**Screening crystals of three elements by Sommerfeld coefficient**

Among 12 crystals of three elements, which has a Sommerfeld coefficient of 3.233 mJ/(K²·mol of atoms)? We accept a deviation of 0.100 mJ/(K²·mol of atoms). The Sommerfeld coefficient comes from PBEsol+DMFT calculations in w2dynamics 1.1.5 on the bands of Quantum ESPRESSO 7.5, one candidate at a time. Before these calculations, each structure was relaxed with r2SCAN. DMFT describes the paramagnet at 600 K. The table below shows the quasiparticle mass enhancement of each candidate, as found in earlier calculations.

| candidate | mass enhancement |
|---|---|
| Hf2Al3Rh (R-3m) | 1.02 |
| V4C3O (R-3m) | 1.32 |
| Ti2VC3 (P-3m1) | 1.13 |
| AlGa2Co2 (P-3m1) | 1.40 |
| LuGa5Co (P4/mmm) | 1.10 |
| HfAlCo2 (P4/mmm) | 1.56 |
| WMoN (Imma) | 1.09 |
| AlPtMo6 (Pm-3) | 1.10 |
| MoSiC2 (P6_3mc) | 1.12 |
| TiAlCu (Imma) | 1.42 |
| MnWB4 (P2_1/m) | 1.74 |
| Al2PtRu (P4/mmm) | 1.06 |

For crystals of three elements, earlier results show that a larger quasiparticle mass enhancement mostly goes with a larger Sommerfeld coefficient. This guides the choice. Starting with V4C3O, we obtain 1.430 mJ/(K²·mol of atoms). This lies below the target. We move to a larger quasiparticle mass enhancement and pick HfAlCo2 (1.56). It gives 3.207 mJ/(K²·mol of atoms). That matches the target of 3.233 mJ/(K²·mol of atoms). The search ends here.